### On the biaxial strain in the (111) plane at which CsPbBr3 (cubic perovskite) attains a prescribed volume per atom

Calculations with VASP 6.6.1, using SCAN, are employed to determine the biaxial strain in the (111) plane at which the volume per atom of CsPbBr3 (cubic perovskite) equals 41.70 Å³ to within 0.06 Å³. Calculations are, however, available only at -2, -1, 0, +1 and +2 %, so the answer must be drawn from these settings alone.

A first calculation at 0 % produces 41.41 Å³. +2 % is the setting taken next. The reasoning is straightforward: the value is at present too low, and stretching a crystal usually gives it more volume. At +2 % the calculation gives 41.97 Å³.

Taking the last two results to lie on a straight line gives an estimate of about +1.0 %, and the run is made at the nearest available setting, +1 %. It gives 41.68 Å³. The result lies within the tolerance, so no further runs are needed.